Control of volume per atom in InSb (zinc blende) by biaxial strain in the plane normal to [111]

The task is to determine the biaxial strain in the plane normal to [111] at which the volume per atom of InSb (zinc blende) reaches 33.66 Å³, within 0.08 Å³. This is addressed by calculations with PBEsol in the unnamed plane-wave code. Calculations are available only at the following settings: -2.5, -2.08, -1.67, -1.25, -0.83, 0, +0.42, +0.83, +1.25, +1.67 and +2.5 %.

The first run, at 0 %, gives 34.63 Å³.

At this stage the result is too high. It is known that stretching a crystal usually gives it more volume. The search therefore moves to −1.25 %, where the value is 34.03 Å³.

From a straight line through the previous two points, the target should be reached at roughly −2.02 %. The next run, at −2.08 %, gives 33.64 Å³.

This meets the tolerance, and the search is complete after three runs.